Searching crystals of three elements for a given volume per atom

The question is which of 9 crystals of three elements has a volume per atom of 11.9 Å³, within 0.8 Å³. The volume per atom is calculated with LDA in VASP 6.6.1, for one candidate at a time. The table below lists the mean atomic mass of each candidate. These values are already known.

```
candidate  structure  mean atomic mass (u)
In2SbAs          R3m                106.58
Rb2PdC2        P-3m1                 60.28
AgInTe2        I-42d                119.47
CaPd3O4        Pm-3n                 52.92
NaScSe2       P4/mmm                 56.47
H4BrN          P-43m                 16.32
Li3HSe         Pm-3m                 20.16
In2Ni3S2        R-3m                 67.12
Ba2IrO4       I4/mmm                 75.84
```

For crystals of three elements, a higher mean atomic mass mostly goes with a larger volume per atom. The search uses this as a guide.

The first calculation is for AgInTe2. Its volume per atom is 31.9 Å³. The result is too high. The next candidate is CaPd3O4, with a lower mean atomic mass of 52.92 u. It gives 11.4 Å³. The value is close enough to 11.9 Å³. This crystal is therefore the answer.